The search concerns which of 10 crystals that contain aluminium has a longitudinal speed of sound of 5.181 km/s to within 0.100 km/s. Candidates are evaluated one by one using PBEsol in VASP 6.6.1.

The volume per atom of each candidate, as known from earlier calculations, is listed in the following table.

```
candidate           volume per atom (Å³)
MgTiAlInN4 (P3m1)                 12.011
Al2In3SbAs4 (Cm)                  27.158
BaAlSi (P-6m2)                    26.869
Al4SbAs3 (Pmm2)                   24.409
ZnAl2SiAs4 (I-42m)                22.159
Al4AsP3 (P3m1)                    21.056
Al4Ni3Ru (Im-3m)                  12.136
Al2SbAs (C222)                    25.930
Al2In2SeS3 (Pm)                   22.171
Al3As2P (Imm2)                    22.063
```

Among crystals that contain aluminium, a lower longitudinal speed of sound has mostly been found together with a larger volume per atom in earlier work. The selection is guided accordingly.

For Al3As2P, chosen as the starting candidate, the longitudinal speed of sound is found to be 6.346 km/s. The value exceeds the target, so a candidate with a larger volume per atom is chosen. For Al2In3SbAs4 (27.158 Å³), 4.429 km/s is obtained. A straight line through the last two results places the target at a volume per atom of about 25.159 Å³. Of the remaining candidates, Al4SbAs3 (24.409 Å³) lies closest and gives 5.447 km/s. The target is estimated at a volume per atom of about 25.127 Å³ by a straight line through the last two points, and Al2SbAs, with 25.930 Å³, is the closest remaining choice. It gives 5.146 km/s. With this value, the target of 5.181 km/s is reached, and this crystal was taken as the answer after four runs.